Tuning the electron affinity of CaF2 (Pnma) by thickness of a film with (010) faces

For CaF2 (Pnma), the thickness of a film with (010) faces that gives an electron affinity of 1.58 eV, within 0.01 eV, is sought with PBEsol calculations in GPAW 26.7.0. Only the settings 3.6, 5.3, 7.1 and 8.9 Å are available for runs.

At 7.1 Å, the result is 1.22 eV. Too low so far. With a single run the direction is unknown, so 5.3 Å is tried next: 1.55 eV.

Right direction, too short a step. The next run, at 3.6 Å, gives 1.58 eV. That is close enough to 1.58 eV, within tolerance, so no further run is made.